To find, among 12 crystals of space group C2/m, the one with a Young's modulus of 40 GPa, within 7 GPa, I calculated the candidates one by one using SevenNet-0+D3(BJ) in SevenNet. Earlier calculations give the mean nearest-neighbour distance for every candidate, and I have collected these in the following table.

```json
[
  {"candidate": "Ba2LaNbO6", "mean nearest-neighbour distance (Å)": 2.20},
  {"candidate": "Cd2HgF6", "mean nearest-neighbour distance (Å)": 2.36},
  {"candidate": "ScInCu2O4", "mean nearest-neighbour distance (Å)": 1.92},
  {"candidate": "GeSn2Se6", "mean nearest-neighbour distance (Å)": 2.64},
  {"candidate": "Ca2HfSnO6", "mean nearest-neighbour distance (Å)": 2.12},
  {"candidate": "Hf2SnS6", "mean nearest-neighbour distance (Å)": 2.54},
  {"candidate": "HfNbO4", "mean nearest-neighbour distance (Å)": 1.98},
  {"candidate": "Bi2Sb2Te5Se", "mean nearest-neighbour distance (Å)": 3.03},
  {"candidate": "BiBr3", "mean nearest-neighbour distance (Å)": 2.88},
  {"candidate": "Zr2HfSiO8", "mean nearest-neighbour distance (Å)": 1.92},
  {"candidate": "Y2ScAlO6", "mean nearest-neighbour distance (Å)": 1.99},
  {"candidate": "Na2Nb4O11", "mean nearest-neighbour distance (Å)": 1.92}
]
```

The choice was guided by earlier results for crystals of space group C2/m, where those with a larger mean nearest-neighbour distance mostly have a lower Young's modulus.

The search began with Na2Nb4O11, at 60 GPa.

This was too high, which called for a larger mean nearest-neighbour distance. I chose Y2ScAlO6 at 1.99 Å, and the result was 180 GPa.

The rule of thumb failed for Y2ScAlO6, whose result lay further from the target, so the mean nearest-neighbour distance alone does not settle it. The search continued from that point. Being too high, the result pointed to a crystal with a larger mean nearest-neighbour distance. That was BiBr3, at 2.88 Å, with a result of 15 GPa.

The last two results, joined by a straight line, point to a mean nearest-neighbour distance of about 2.75 Å. Among the remaining crystals GeSn2Se6 is closest, with 2.64 Å, and it gave 28 GPa.

From a straight line through the last two results I estimated a mean nearest-neighbour distance of about 2.42 Å, and Cd2HgF6, at 2.36 Å, was the closest one still untried. Its result was 44 GPa.

This is therefore the crystal the search was meant to find, reached after five runs.